**Search for the strain along [110] under uniaxial stress that gives C (diamond) the wanted mean nearest-neighbour distance**

The aim is to find the strain along [110] under uniaxial stress at which C (diamond) has a mean nearest-neighbour distance of 1.536 Å (within 0.001 Å), using MACE-MPA-0 calculations carried out with MACE. Only the settings -2.4, -1.6, -0.8 and 0 % were accessible in the calculations.

The search begins at 0 %, where the result is 1.549 Å. Given that stretching a crystal usually moves its atoms apart, and that the value so far is too high, the next setting is −0.8 %. It gives 1.542 Å. The linear estimate based on the last two runs is about −1.49 %. Running at the nearest available setting, −1.6 %, yields 1.536 Å. This lies within the tolerance, so the search ends here.